We want the share of Cs replaced by Rb that brings the lattice parameter a of CsPbBr3 (cubic perovskite) to 5.920 Å, allowing 0.001 Å either way. Calculations with r2SCAN in VASP settle this. The workflow supports runs at 0, 25, 50, 75 and 100 % and at no other settings.

At 50 %, the first run gives 5.928 Å. Too high so far. Since one run gives no direction, we add a run at 100 % and get 5.920 Å. That is within the tolerance, so the search stops here.